The question is which share of Si replaced by V brings the lattice parameter a of SiC (zinc blende) to 4.383 Å, within 0.001 Å. It is answered with PBEsol in the unnamed code. The data set covers 0, 3.7, 6.25 and 12.5 % and no other settings.

The first run, at 0 %, gives 4.357 Å. At the end setting of the first run, the value was too low. So the search can only move one way. 3.7 % comes next, with a result of 4.363 Å. A straight line through the last two runs reaches the target at about 16.0 %. The nearest available setting is 12.5 %. It gives 4.384 Å. This matches the target of 4.383 Å within the tolerance. The search stops after three runs.